## Picking out one of the crystals that contain tungsten by its mean nearest-neighbour distance

This search asks which of 12 crystals that contain tungsten reaches a mean nearest-neighbour distance of 2.06 Å, within 0.02 Å. We use PET-OMAD-S in UPET 0.3.1 and calculate one candidate at a time.

For each candidate we already know the mean atomic mass, as the following table shows.

| candidate | mean atomic mass (u) |
|---|---|
| W5Ge3 (I4/mcm) | 142 |
| Ti2Ta4WC7 (Cm) | 78 |
| AlRh2W (P4/mmm) | 104 |
| W3MoSi8 (P2/m) | 73 |
| NbW (Cmme) | 138 |
| Sr2WMoO8 (I-4) | 49 |
| Ta2W2Si5Ge3 (Pm) | 91 |
| Nb3Al2W3 (R32) | 111 |
| VWCN (R3m) | 65 |
| MgWSe4 (P2/c) | 87 |
| Hf3WCN3 (P4mm) | 97 |
| WMoSi2Ge2 (P4mm) | 80 |

A useful guide here comes from earlier results for crystals that contain tungsten. In these, a higher mean atomic mass is mostly found together with a larger mean nearest-neighbour distance, and we chose candidates accordingly.

Our first choice is W3MoSi8, with a calculated mean nearest-neighbour distance of 2.59 Å.

We need to bring the value down, so the next crystal should have a lower mean atomic mass. We pick Sr2WMoO8 (49 u) and get 1.91 Å.

The last two results define a straight line, which meets the target at a mean atomic mass of about 54 u. Of the remaining candidates, VWCN with 65 u is nearest to this, and it gives 2.06 Å.

That matches the target of 2.06 Å, and so this crystal is the one sought. The search took three runs in total.